# Search over strain along [1-100] under uniaxial stress for a target density of ReMo3S8 (P-6m2)

At which strain along [1-100] under uniaxial stress does the density of ReMo3S8 (P-6m2) come to 5.960 g/cm³, within 0.008 g/cm³? I used PBE+D3(BJ) calculations in VASP 6.6.1 to find out. The answer has to come from runs at -4.5, -3, -1.5 and 0 %, as I cannot run at any other setting.

At −3 %, the first run gives 6.013 g/cm³. So far the value is too high. Since stretching a crystal usually lowers its density, I moved to −1.5 %, which gives 5.958 g/cm³.

That result lies close enough to the target of 5.960 g/cm³, and the search stops after two runs. An interpolation between the runs gives about −1.55 % for exactly 5.960 g/cm³.